This section records a search for the pressure that brings the lattice parameter c of ScAlGa2N4 (P3m1) to 10.198 Å, with a tolerance of 0.010 Å. All runs use WC in GPAW 26.7.0. Calculations are available only at the following settings: 0, 4, 8 and 16 GPa.

The first run, at 8 GPa, gives 10.334 Å. Because pressure usually shortens the lattice parameters, a value that is too high points the search towards 16 GPa, where the result is 10.196 Å. This is within the tolerance, and the search ends after two runs.